Task: among 9 crystals of space group I4/mcm, locate one whose minimum direct gap lies within 0.1 eV of 0.9 eV. Each candidate gets its own WC calculation in SIESTA. We take structures that were relaxed beforehand with PBEsol, not with the method of these calculations.

Each candidate comes with a known mean atomic mass, as follows:

| candidate | mean atomic mass (u) |
|---|---|
| ZrPb3O5 | 88.09 |
| LaScO3 | 46.37 |
| InTlTe2 | 143.60 |
| SrZrO3 | 45.37 |
| ScTlTe2 | 126.13 |
| TiPb3O5 | 83.27 |
| LuTlTe2 | 158.64 |
| GePb3O5 | 86.02 |
| YTlTe2 | 137.12 |

The choice follows a trend from earlier results: in crystals of space group I4/mcm, the mean atomic mass and minimum direct gap mostly move in opposite directions, so a higher mean atomic mass points to a smaller minimum direct gap.

First candidate: SrZrO3. Its minimum direct gap comes out at 3.7 eV. We need a lower value and turn to InTlTe2, with a higher mean atomic mass of 143.60 u. It returns 0.4 eV. Linear estimate: a mean atomic mass of about 128.72 u. Nearest remaining candidate: ScTlTe2 (126.13 u). Result: 0.9 eV. This crystal fits 0.9 eV, so the search closes after three runs.